## Which of the crystals that contain indium has the wanted effective hole mass

This search runs through 11 crystals that contain indium, one calculation at a time, until one has an effective hole mass of 0.414 mₑ, within 0.020 mₑ. All calculations use r2SCAN+D3(BJ) in VASP 6.6.1. Before these calculations, each structure was relaxed with another method, PBEsol.

For each of the candidates, the minimum direct gap is known from previous calculations:

```
candidate    structure  minimum direct gap (eV)
Al2In4As3P3       Pmm2                      1.2
Ga2In3P5           R3m                      1.0
AlInSbP           P3m1                      0.4
GaInN2              Cm                      0.8
CsInSe3         P2_1/c                      1.8
AlIn4As5           R3m                      0.5
AlGaInP3          Imm2                      1.9
AlIn4Sb5           R3m                      0.4
Al2Ga2InAs5      I-4m2                      1.1
Al2GaInSe6          R3                      0.9
AlGaInN3          Imm2                      1.6
```

The choice of candidates is guided by what earlier results show for crystals that contain indium: a larger minimum direct gap usually comes with a larger effective hole mass.

For AlInSbP, tried first, the effective hole mass is 0.220 mₑ. Too low, so we move to a larger minimum direct gap. The choice is GaInN2, whose minimum direct gap is 0.8 eV, and its result is 0.259 mₑ. The result is below the target. Turning to a crystal with a larger minimum direct gap, we pick Ga2In3P5 (1.0 eV) and get 0.205 mₑ. Against expectation, the result for Ga2In3P5 is further from the target than before. The minimum direct gap is only part of the story, and the search proceeds. To bring the value up toward the target, we take Al2In4As3P3, with a larger minimum direct gap of 1.2 eV. Its result is 0.199 mₑ. With Al2In4As3P3, the value went the wrong way despite the rule of thumb. Clearly the minimum direct gap is not the only factor, and the search continues. To bring the value up toward the target, we take AlGaInN3, with a larger minimum direct gap of 1.6 eV. Its result is 0.422 mₑ. That result lies within the tolerance, which makes this crystal the one being sought. The search ends after five runs.